This page records a search for the pressure that brings the mean nearest-neighbour distance of CdP2 (Pna2_1) to 2.287 Å (tolerance 0.002 Å), using r2SCAN as implemented in VASP 6.6.1. Calculations are available only at 0, 1, 2, 3 and 4 GPa.

Starting at 0 GPa, the calculation returns 2.295 Å. The result up to this point is too high. Given that pressure usually brings the atoms closer together, the setting 2 GPa is taken next, and it gives 2.277 Å.

The last two runs, joined by a straight line, point to approximately 0.9 GPa. At 1 GPa, the closest available setting, the value is 2.286 Å. The tolerance is satisfied with this run, which concludes the search after three runs.